Determination of the pressure that sets the lattice parameter c of Ni (I4/mmm)

This search looks for the pressure that gives Ni (I4/mmm) a lattice parameter c of 2.451 Å, allowing 0.001 Å. All runs are done in Quantum ESPRESSO 7.5 with LDA. The settings at which a run can be performed are 0, 2, 4 and 8 GPa, and no intermediate values are available.

A first calculation at 0 GPa gives 2.469 Å. The current value is too high. Since pressure usually shortens the lattice parameters, the next run moves to 2 GPa, which gives 2.464 Å. By a linear estimate through the last two points, the target lies at about 7.2 GPa. The next run uses 8 GPa and yields 2.451 Å. This meets the target of 2.451 Å within the tolerance, and the search is complete after three runs.